Goal: find the share of Mg replaced by Li that brings the lattice parameter a of MgAg (CsCl type) to 4.647 Å, give or take 0.010 Å. Method: PBE+D4, code: CP2K. Only 0, 33.3, 66.7 and 100 % are available as settings for a run.

At 33.3 % the result is 4.613 Å.

Too low, but one point says nothing about the direction. A second run at 0 % gives 4.684 Å. Between the neighbouring settings 0 % and 33.3 % the result passes through 4.647 Å, but neither run lands within the tolerance. The nearest is 33.3 % with 4.613 Å. A straight line between the two results puts the crossing at about 17 %. No setting is found.